Determination of the biaxial strain in the (010) plane at which Si4Ge3Sn (Pmm2) attains a target volume per atom

The aim was to find the biaxial strain in the (010) plane for which the volume per atom of Si4Ge3Sn (Pmm2) equals 24.4 Å³ to within 0.1 Å³. To this end, r2SCAN calculations were run with VASP 6.6.1. For this search, computations are limited to the settings 0, +1.5, +3 and +4.5 %.

At 0 %, a value of 22.7 Å³ was obtained in the first run.
So far the result is too low. It is known that stretching a crystal usually gives it more volume. Accordingly, +1.5 % is chosen as the next setting, and 23.2 Å³ is obtained.
The last two results, joined by a straight line, place the target at about +5.1 %. At +4.5 %, the nearest setting available, 24.4 Å³ was obtained.
This lies within the tolerance, and the search is ended.